At what pressure does the longitudinal speed of sound of SrF2 (fluorite) reach 5.640 km/s, within 0.040 km/s? Calculations with PBEsol in Quantum ESPRESSO 7.5 answer the question. Runs were possible at a fixed set of values, namely 0, 3, 6 and 12 GPa.

The first run, at 0 GPa, gives 5.223 km/s.

The first result, from an end of the range, was too low. All remaining settings lie on one side of it. The next choice is 6 GPa. That run returns 5.660 km/s.

It lies within the tolerance of the target. No further run is needed.